PET-MAD-S 1.6+D3(BJ) calculations in UPET locate the biaxial strain in the (001) plane that gives ScTaO4 (P2/c) a density of 7.376 g/cm³, within 0.020 g/cm³. The setup permits calculations at -4.5, -3, -1.5 and 0 % and at no other settings.

A first calculation at 0 % returns 6.959 g/cm³.

The current result is too low, and stretching a crystal usually lowers its density. The search therefore tries -1.5 % next and obtains 7.087 g/cm³.

The linear estimate from the last two runs puts the target near -4.9 %. We run the closest setting, -4.5 %, and get 7.368 g/cm³.

That meets the target of 7.376 g/cm³ within the tolerance, and the search stops.